Search over biaxial strain in the (001) plane for a wanted volume per atom of ScN (rock salt)

It was to be found at which biaxial strain in the (001) plane the volume per atom of ScN (rock salt) comes to 10.805 Å³, within 0.030 Å³. For this, calculations were run with r2SCAN in the unnamed plane-wave code. Runs can only be carried out at the following settings: -3.6, -2.4, -1.2 and 0 %.

A first run was made at 0 % and gave 11.376 Å³.

So far the value is too high. The next setting, -1.2 %, was picked on the side indicated by the fact that stretching a crystal usually gives it more volume, and it gave 11.178 Å³.

A straight line through the last two results gives about -3.5 % for the target. The nearest available setting is -3.6 %, which gave 10.790 Å³.

This agrees with the target of 10.805 Å³ within the tolerance. In total, three runs were made.